Which pressure gives ZnSiBiP (R3m) the volume per atom we want

This search looks for the pressure that gives ZnSiBiP (R3m) a volume per atom of 25.2 Å³, within 0.1 Å³. All runs use PBE in GPAW 26.7.0. The available settings are 0, 0.5, 1, 1.5 and 2 GPa, and no others can be run.

The first run, at 1 GPa, gives 24.6 Å³. We know that pressure lowers the volume per atom. With the current value too low, that points toward 0.5 GPa, which comes out at 24.9 Å³. The last two runs, joined by a straight line, point to about 0.00 GPa. So we take 0 GPa, the closest available setting, which gives 25.1 Å³. This is close enough to the target of 25.2 Å³, which ends the search after three runs.